This search looks for the thickness of a hydrogen-capped film with (001) faces that brings the ionisation energy of Si (diamond) to 4.91 eV. A deviation of up to 0.02 eV is accepted. All runs use WC in GPAW. Before these calculations, all structures had been relaxed with PBE. Runs were possible only at the settings 5.5, 8.2, 10.9 and 13.7 Å.

A first calculation at 10.9 Å returns 5.00 eV. The value exceeds the target. A second run at 5.5 Å is needed to find the direction. It yields 5.37 eV. The last step went the wrong way. The next run is at 13.7 Å, on the other side. It gives 4.91 eV. The result falls within the tolerance. In total, the search took three runs.